Density of SiGe (P3m1) as a function of pressure

This entry determines the pressure at which the density of SiGe (P3m1) reaches 3.95 g/cm³, within 0.01 g/cm³, using r2SCAN calculations in the unnamed code. Of all possible settings, only 0, 1.5, 3, 4.5 and 6 GPa are covered by calculations.

The first run, at 0 GPa, gives 3.93 g/cm³.

At this point the value is too low. From physics, pressure raises the density, so 3 GPa comes next, with a result of 4.06 g/cm³.

Between 0 GPa and 3 GPa the target must be crossed. At 1.5 GPa, in that interval, the result is 3.99 g/cm³.

Settings 0 GPa and 1.5 GPa sit next to each other, and their results enclose 3.95 g/cm³ without either falling within the tolerance. Closest is 0 GPa, giving 3.93 g/cm³. A linear estimate puts the target at about 0.5 GPa.